Calculations with PBEsol in GPAW are used to identify which of 11 crystals of space group P4_2/mnm reaches a formation energy of -2.444 eV/atom, within 0.100 eV/atom. The candidates are treated one at a time. For each candidate, the mean nearest-neighbour distance is already known from previous calculations:

| candidate | mean nearest-neighbour distance (Å) |
|---|---|
| MgF2 | 1.990 |
| Ga3Ir | 2.451 |
| HfO2 | 2.087 |
| ZnO | 1.939 |
| BeS | 2.082 |
| WO2 | 1.965 |
| ZrO2 | 2.093 |
| WSe2 | 2.477 |
| CdS | 2.491 |
| WS2 | 2.356 |
| Ga3Re | 2.495 |

Among crystals of space group P4_2/mnm, previous calculations indicate that a larger mean nearest-neighbour distance usually goes with a higher formation energy. This trend informs which candidate to examine next.

1. For Ga3Re, the first crystal examined, the result is -0.084 eV/atom.
2. Too high, then. Moving to a smaller mean nearest-neighbour distance leads to HfO2 (2.087 Å), for which the calculation returns -3.502 eV/atom.
3. The result falls short of the target, and the search turns to a larger mean nearest-neighbour distance. The choice is Ga3Ir, at 2.451 Å, which yields -0.363 eV/atom.
4. With the value above the target, ZrO2 is chosen for its smaller mean nearest-neighbour distance of 2.093 Å. Its result is -3.479 eV/atom.
5. With the value below the target, WS2 is chosen for its larger mean nearest-neighbour distance of 2.356 Å. Its result is -0.490 eV/atom.

After five runs, the search closes without a match. Taken together with the rule that guided it, the results point to a crystal whose mean nearest-neighbour distance lies between 2.093 Å and 2.356 Å, yet none of the remaining candidates falls in that range. The nearest result was that of ZrO2, at -3.479 eV/atom.